Determination of the thickness of a film with (110) faces that yields a target surface energy in NiH (rock salt)

The question addressed here is at which thickness of a film with (110) faces the surface energy of NiH (rock salt) reaches 1.523 J/m², within 0.006 J/m². It is answered by PET-OMat-S calculations in UPET. Within the present scheme, calculations are possible exclusively at 3.9, 6.5, 9.1 and 11.7 Å.

The first run, at 11.7 Å, gives 1.499 J/m². The search began at an extreme of the available settings. The value obtained there was too low, which leaves only settings on one side. Of these, 6.5 Å is taken next and gives 1.524 J/m². This value meets the target of 1.523 J/m² within the tolerance, and no further run is needed.